### Finding the pressure at which AsS (C2/c) reaches a target minimum direct gap

For AsS (C2/c), we look for the pressure that gives a minimum direct gap of 1.88 eV within 0.04 eV. Each run is a calculation with G0W0@r2SCAN in VASP. The calculations use structures that had previously been relaxed with rev-vdW-DF2. Calculations can be carried out only at the following settings: 0, 1.5, 3 and 4.5 GPa.

A first calculation is made at 1.5 GPa. The result is 2.12 eV.

The value is above the target, and one run alone does not indicate the direction of change. A second run at 3 GPa gives 1.89 eV.

The result falls within the tolerance, and the search stops after two runs.